## Finding the pressure at which YInN2 (P-3m1) reaches a target mean nearest-neighbour distance

To find the pressure that gives YInN2 (P-3m1) a mean nearest-neighbour distance of 2.355 Å (within 0.002 Å), I ran a series of PBEsol calculations in VASP 6.6.1. The set of settings is fixed at 0, 2, 4, 6 and 8 GPa, and runs outside that set are not possible.

I started at 0 GPa, which gives 2.372 Å. So far the result is too high, and because pressure usually brings the atoms closer together, the search moves to 4 GPa. That run gives 2.355 Å. This result is close enough to 2.355 Å, and the search ends after two runs.